The task is to find the biaxial strain in the (001) plane that brings the band gap of Sc2Ga3InN6 (Pm) to 0.447 eV, within 0.010 eV, with PBEsol calculations in ABINIT. Runs could be performed at -1, 0, +1 and +2 % and at no other settings.

The search starts at +1 %, which gives 0.286 eV. This is too low, and a single run does not show which way to go, so a second run is made at +2 %. It gives 0.200 eV. A straight line through the last two runs reaches the target at about -0.9 %. The nearest available setting, -1 %, gives 0.444 eV. The search thus ends after three runs, the target of 0.447 eV being met within the tolerance.